A wanted band gap among crystals of space group Cm

The aim is to find, among 12 crystals of space group Cm, one with a band gap of 2.4 eV, to within 0.1 eV. Candidates are calculated one after another with PBEsol, using Quantum ESPRESSO. The formation energy of each candidate is known from earlier calculations:

```
candidate,formation energy (eV/atom)
Cd5PbSe3S3,-0.53
YScB4N6,-1.31
Al2Ga4Sb3N3,-0.20
Al2GaAs2P,-0.43
FeCoPd4,-0.03
LiInMoO4,-1.78
AlGaPN,-0.56
KYHg2Cl8,-1.37
Sc2AlGaS5O,-1.58
Zr2Ta3NbN3,-1.21
Y3Al3In2N8,-0.99
Sc4Al3GaIn2N10,-1.17
```

In previous results for crystals of space group Cm, the band gap is mostly smaller when the formation energy is higher. That trend guides which candidate to try.

1. For Sc2AlGaS5O, the first candidate, the result is 0.6 eV.
2. Below the target. Next is LiInMoO4, with a formation energy of -1.78 eV/atom, which is lower. The calculation gives 2.4 eV.

This crystal is the one that was looked for, so the search stops here.